The question was which of 16 crystals that contain tantalum had a density of states at the Fermi level of 0.571 states/eV per atom, within 0.030 states/eV per atom. We calculated the density of states at the Fermi level one candidate at a time, with PBE in GPAW.

The table below gave the volume per atom for every candidate, taken from earlier calculations.

| candidate | structure | volume per atom (Å³) |
|---|---|---|
| TaWCN | P3m1 | 10.81 |
| Ta2NbSi6 | C222 | 14.71 |
| Ta3NbC4 | Pm-3m | 11.22 |
| TaMn | Cmmm | 14.75 |
| TiTaCN | P3m1 | 10.95 |
| TaV2 | cubic Laves | 15.19 |
| TaW | Cmmm | 17.02 |
| TaN | WC type | 10.93 |
| Ta4Ge3C | P-43m | 21.55 |
| TaSiGe | I4mm | 15.63 |
| TaAl2 | P6_222 | 16.91 |
| TaAlW | P-6m2 | 17.03 |
| TiTaAl6 | P4/mmm | 15.97 |
| TaSiGe2 | P3m1 | 23.28 |
| Ta2SiGe | Pmmm | 16.46 |
| TaMoCN | P3m1 | 10.78 |

Earlier work on crystals that contain tantalum had shown that a larger volume per atom mostly meant a higher density of states at the Fermi level, so we chose accordingly.

We picked TiTaCN to start with, and it came out at 0.431 states/eV per atom.

The value was too low. Next came Ta3NbC4, a crystal with a larger volume per atom (11.22 Å³), and it gave 0.352 states/eV per atom.

For Ta3NbC4 the value went the wrong way, which showed that volume per atom did not tell the whole story. The search continued. With the result below the target, we chose Ta2NbSi6, which had a larger volume per atom at 14.71 Å³, and got 0.361 states/eV per atom.

To bring the value up, the next pick had a larger volume per atom. It was TaAl2, whose volume per atom was 16.91 Å³, and the result was 0.570 states/eV per atom.

This was the crystal we wanted, so we stopped there.